### Volume per atom of Hf3MoN4 (Pmn2_1) as a function of strain along [001] under uniaxial stress

For Hf3MoN4 (Pmn2_1), the strain along [001] under uniaxial stress is sought at which the volume per atom equals 11.00 Å³ to within 0.01 Å³. Each run uses LDA in the unnamed plane-wave code. Calculations are available only at 0, +0.8, +1.6 and +2.4 %.

The search begins at 0 %, with a result of 10.95 Å³. The value so far is too low. Since stretching a crystal usually gives it more volume, the next setting is +1.6 %, which gives 11.05 Å³.

A straight line through the two latest runs meets the target at roughly +0.80 %. The next run is therefore at +0.8 %, the nearest available setting, giving 11.00 Å³. This run is within the tolerance, and the search concludes after three runs.